## Target minimum direct gap for BeO (zinc blende): search over biaxial strain in the (110) plane

The question for BeO (zinc blende) is which biaxial strain in the (110) plane gives a minimum direct gap of 8.18 eV within 0.03 eV. Runs with MS2 in VASP 6.6.1 settle it. Only the settings -1, 0, +1 and +2 % can be computed, and the search is restricted to them.

We start at +1 % and obtain 7.92 eV. Too low, but a single run does not tell us the direction. At +2 % the result is 7.68 eV. Drawing a straight line through the last two points gives about −0.1 %. The nearest setting we can use, 0 %, yields 8.16 eV. That meets the target of 8.18 eV within the tolerance. The search ends after three runs.